**Looking for the right defect formation energy among aluminium interstitials**

In this exercise, we search 10 aluminium interstitials for one with a defect formation energy of 1.824 eV, to within 0.020 eV. Each candidate is calculated separately with MACE-MPA-0+D3(BJ) in MACE.

The table below lists the maximum shift of a host atom for each candidate, taken from earlier calculations.

```
candidate,crystal structure,defect,max. shift of a host atom (Å)
MgAlInO4,R3m,"Al interstitial, cell of 29 atoms",0.92
AlInAs2,P-4m2,"Al interstitial, +2.4% biaxial strain in the (001) plane, cell of 33 atoms",0.13
Al4Se3S,P3m1,"Al interstitial, cell of 33 atoms",1.51
GaAlAs2,P-4m2,"Al interstitial, cell of 33 atoms",2.39
Al5InSb6,C222,"Al interstitial, cell of 25 atoms",2.55
Al3Ga3SbAs5,P3m1,"Al interstitial, cell of 37 atoms",0.13
AlGa2P3,C2/m,"Al interstitial, cell of 25 atoms",2.43
Al5SbAs3P,Cm,"Al interstitial, cell of 31 atoms",0.19
AlAs,zinc blende,"Al interstitial, cell of 33 atoms",0.19
AlAuC2N4,C2/m,"Al interstitial, cell of 25 atoms",0.34
```

Earlier results tell us something useful here: among aluminium interstitials, the defect formation energy is mostly lower when the maximum shift of a host atom is larger. The choice of candidates follows this trend.

1. For the Al interstitial in Al5SbAs3P, our first candidate, the calculation gives 1.654 eV.
2. That is too low, so the next candidate should have a smaller maximum shift of a host atom: the Al interstitial in AlInAs2, with 0.13 Å. It gives 1.812 eV.

We are within the tolerance now, so the search stops here with this crystal after two runs.